Finding the biaxial strain in its plane that gives Sn2TeSe (single layer) a wanted ionisation energy

For Sn2TeSe (single layer), we look for the biaxial strain in its plane that brings the ionisation energy to 4.079 eV, within 0.040 eV. Each setting is calculated with HSE12, using VASP. Structural relaxation was done first, with HSE06, and the calculations here were run on the resulting structures. The calculations are limited to -2.4, -1.2, 0, +1.2 and +2.4 %, and no other settings are possible.

At 0 % the result is 4.292 eV. The value is above the target. With a single point the direction is not yet known, so we try +1.2 % next and get 4.484 eV.

A straight line through the last two runs reaches the target at about -1.3 %. The nearest available setting is -1.2 %, which gives 4.089 eV. This is within the tolerance, so the search stops here.